The task is to find, among 10 crystals that contain barium, a crystal whose formation energy is −1.31 eV/atom to within 0.07 eV/atom. The formation energy is computed with SevenNet-l3i5 in SevenNet, one crystal after another.

Previous calculations have already given the volume per atom of all candidates, summarised below.

| candidate | structure | volume per atom (Å³) |
|---|---|---|
| Ba3LaSi8 | Cmmm | 24.36 |
| Ba2SrSn3O9 | Cmmm | 14.42 |
| BaCu2O2 | I4_1/amd | 17.02 |
| BaLiLaTeO6 | F-43m | 13.24 |
| BaSe | rock salt | 37.38 |
| Ba2Sb2O5 | P2_1/c | 18.97 |
| Ba3CaSi8 | Cmmm | 24.57 |
| Ba3ZrTi2S9 | P4mm | 23.84 |
| Ba3Na3Bi2P | P-6 | 34.67 |
| BaSr2Hf3O9 | P-3m1 | 14.41 |

In earlier work on crystals that contain barium, crystals with a larger volume per atom mostly had a higher formation energy. We rely on this trend, within crystals that contain barium, to pick the next candidate.

Our first candidate, Ba3Na3Bi2P, gives −0.77 eV/atom. That is too high, so the next candidate has a smaller volume per atom: Ba3CaSi8, with 24.57 Å³. It gives −0.32 eV/atom. Here the trend breaks down: Ba3CaSi8 ends up further from the target. We keep in mind that the volume per atom is only a rough guide and continue. We are above the target, so we move to BaCu2O2, with a smaller volume per atom of 17.02 Å³. Its result is −1.34 eV/atom. This is the crystal that meets the target of −1.31 eV/atom, so the search is complete.